### Search over biaxial strain in the (001) plane for a prescribed band gap in BaZr2PbO6 (Pmm2)

The aim is to find the biaxial strain in the (001) plane at which the band gap of BaZr2PbO6 (Pmm2) equals 3.55 eV to within 0.01 eV. Calculations were performed with PBEsol in GPAW. The computed settings are restricted to -3, -2, -1 and 0 %.

The initial calculation at 0 % yields 3.34 eV. An end setting was used first and its value is too low. Only one side is left to search, and -2 % comes next, with 3.55 eV. With this result inside the tolerance, the search is complete. It required two runs.